Biaxial strain in the (0001) plane required for a target band gap in Si (P6_3/mmc)

Calculations with SCC-DFTB in DFTB+ 25.1 determine the biaxial strain in the (0001) plane at which the band gap of Si (P6_3/mmc) comes to 1.08 eV, within 0.04 eV. Runs are available only at 0, +1.5, +3 and +4.5 %.

A first calculation at 0 % yields 1.26 eV. With the extreme setting, the first result was too high. The search therefore continued on the one remaining side with +1.5 %, which gave 1.07 eV. The target of 1.08 eV is met within the tolerance, and the search is complete.